Which of 10 crystals of space group P3m1 has a band gap of 2.3 eV, within 0.1 eV? The band gap is calculated with PBE0@PBE in GPAW, one candidate at a time. Structures were relaxed beforehand with r2SCAN. The table gives the known mean atomic mass for every candidate.

```json
[
  {"candidate": "GaAlP2", "mean atomic mass (u)": 39.7},
  {"candidate": "AlIn2As3", "mean atomic mass (u)": 80.2},
  {"candidate": "Mg3Zn2CdO6", "mean atomic mass (u)": 34.3},
  {"candidate": "Al2InP3", "mean atomic mass (u)": 43.6},
  {"candidate": "KNa5Sb2", "mean atomic mass (u)": 49.7},
  {"candidate": "Mg3Cd3Te5Se", "mean atomic mass (u)": 93.9},
  {"candidate": "Al5Ga3As8", "mean atomic mass (u)": 59.0},
  {"candidate": "Mg3Zn2CdTe6", "mean atomic mass (u)": 90.1},
  {"candidate": "ZnCd2HgSe4", "mean atomic mass (u)": 100.8},
  {"candidate": "Cd5Hg3SeS7", "mean atomic mass (u)": 91.7}
]
```

Earlier results show a pattern for crystals of space group P3m1. Those with a higher mean atomic mass mostly have a smaller band gap, which guides the next pick. The search starts with Cd5Hg3SeS7, which gives 1.6 eV. To bring the value up, Al5Ga3As8 follows, whose mean atomic mass of 59.0 u is lower. Result: 2.3 eV. With this result the search is complete: this crystal meets 2.3 eV.